You wanted to know what biaxial strain in the (0001) plane brings the mean nearest-neighbour distance of Ti4CN3 (R-3m) to 2.0975 Å, give or take 0.0010 Å. I ran PET-OMAD-S calculations in UPET to find out. We can run at -0.75, 0, +0.75 and +1.5 %, but not at anything in between or beyond those.

To begin with I did a run at +1.5 % and got 2.1169 Å. Because stretching a crystal usually moves its atoms apart, a value that is too high tells you which side of the range to search. I therefore went to 0 % and got 2.1041 Å.

A straight line through the last two runs reaches the target at about -0.77 %. The nearest available setting is -0.75 %, which gave 2.0975 Å. That falls within the tolerance, so no further runs were needed.

In case it's useful, here is the full set of runs, in the order they were done.

```
strain (%)  mean nearest-neighbour distance (Å)
1.5                                      2.1169
0                                        2.1041
-0.75                                    2.0975
```